# Finding the pressure that gives K4ZnAs2 (R-3m) a target volume per atom

The search looks for the pressure that brings the volume per atom of K4ZnAs2 (R-3m) to 35.0 Å³ within 0.2 Å³, using SevenNet-0 calculations in SevenNet 0.13.0. Runs are possible only at 0, 0.5, 1 and 1.5 GPa.

A first run at 0 GPa yields 38.3 Å³. It is known that pressure lowers the volume per atom. As the value so far is too high, 0.5 GPa is chosen next and yields 36.0 Å³. Continuing in the same direction to 1 GPa gives 35.0 Å³. The tolerance is met, which completes the search after three runs.